Identifying, among crystals of three elements, a crystal with the required band gap

There are 13 crystals of three elements to choose from, and the aim is a band gap of 0.9 eV, within 0.2 eV. Each candidate's band gap is computed separately at the PBE0 level in the unnamed code. Before these calculations, the structures were relaxed using PBEsol. The mean atomic mass is already known for every candidate and is listed in the following table.

| candidate | structure | mean atomic mass (u) |
|---|---|---|
| TiSiC2 | P-4m2 | 25 |
| Al5GaP6 | Pmm2 | 33 |
| Ga5AsP4 | R3m | 55 |
| In4Se3S | Pm | 91 |
| ScAlN2 | P4/mmm | 25 |
| YRh3C | Pm-3m | 82 |
| ScNiSb | half-Heusler | 75 |
| ScInN2 | P4/mmm | 47 |
| Lu2Ti2O7 | Fd-3m | 51 |
| LuCrO3 | Pnma | 55 |
| PH4F | P6_3mc | 9 |
| ZrSi2O6 | C222 | 27 |
| Lu2Ge2O7 | Fd-3m | 55 |

Among crystals of three elements, a higher mean atomic mass has generally gone together with a smaller band gap in earlier results. The search makes use of this.

Starting with Lu2Ge2O7, one obtains a band gap of 6.0 eV. Being too high, the result points towards a higher mean atomic mass. The choice falls on YRh3C (82 u), which gives 0.0 eV. A linear estimate places the target at a mean atomic mass of about 78 u, and the remaining candidate nearest to it is ScNiSb, whose mean atomic mass is 75 u. Its result is 1.0 eV. This crystal therefore meets the requirement, and the search is complete.